PbO (P4/nmm): finding the share of Pb replaced by Sn that gives a chosen density

The question is which share of Pb replaced by Sn gives PbO (P4/nmm) a density of 7.31 g/cm³, to within 0.10 g/cm³. I answered it with r2SCAN+rVV10 calculations in the unnamed code. Runs are only available at 0, 25, 50, 75 and 100 %.

Starting at 25 %: 8.71 g/cm³. Too high. With one point the direction is unclear, so a second run at 50 % gives 8.11 g/cm³.

Drawing a straight line through the last two results gives about 83 %. At 75 %, the closest setting, the result is 7.29 g/cm³. That is within the tolerance, so the search stops here.